# The strain along [0001] under uniaxial stress at which Sc (hcp) attains a chosen c-axis phonon-limited resistivity at 300 K

We next determine the strain along [0001] under uniaxial stress that gives Sc (hcp) a c-axis phonon-limited resistivity at 300 K of 28.55 μΩ cm, within 0.40 μΩ cm, through a series of r2SCAN calculations in the unnamed plane-wave code. Runs are available at -4.5, -3, -1.5 and 0 % and at no other settings.

The first run, at 0 %, gives 34.82 μΩ cm. Because the first run was already at a limit of the range and came out too high, the remaining choices all fall on one side. -1.5 % was next in line and produced 31.34 μΩ cm. Following a straight line through the two most recent runs, we expect the target around -2.7 %. At -3 %, the nearest available setting, we obtain 28.53 μΩ cm. The run at -3 % gives 28.53 μΩ cm, which meets the target, so we stop here after three runs.